Choosing among films that contain calcium by surface energy

The task is to find, among 8 films that contain calcium, one with a surface energy of 1.169 J/m² within 0.020 J/m². Candidates are calculated one after another using LDA in VASP.

Earlier calculations give the mean nearest-neighbour distance of each candidate, as listed in the table below.

| candidate | crystal structure | film | mean nearest-neighbour distance (Å) |
|---|---|---|---|
| CaMoS2Cl(100) | I-4m2 | 7.6 Å | 2.4056 |
| CaBe2Ge2(100) | P4/nmm | 3.9 Å | 2.3528 |
| CaTe(110) | rock salt | 8.9 Å | 3.0177 |
| Ca2CuCl2O2(100) | I4/mmm | 5.7 Å | 2.2606 |
| BaCa2Sb2(11-20) | P-3m1 | 5.1 Å | 3.0821 |
| Ca2Au2Pb(100) | P4/mbm | 3.9 Å | 2.8903 |
| CaZn2Sb2(11-20) | P-3m1 | 8.7 Å | 2.7126 |
| CaZrO3(11-20) | P3m1 | 7.1 Å | 2.0366 |

Previous work on films that contain calcium shows that a larger mean nearest-neighbour distance mostly comes with a lower surface energy, which gives us a sensible order in which to try the candidates.

Our first candidate, Ca2Au2Pb(100), gives 0.995 J/m². The value lies below the target, and the next choice is therefore CaZn2Sb2(11-20), with a smaller mean nearest-neighbour distance of 2.7126 Å. Its result is 0.621 J/m². Against expectation, the result for CaZn2Sb2(11-20) is further from the target. This shows that the mean nearest-neighbour distance alone does not determine the outcome. We continue the search. Since the value is too low, we try CaZrO3(11-20), whose mean nearest-neighbour distance is smaller at 2.0366 Å. The result is 1.159 J/m². This is the crystal we were looking for, so the search stops here.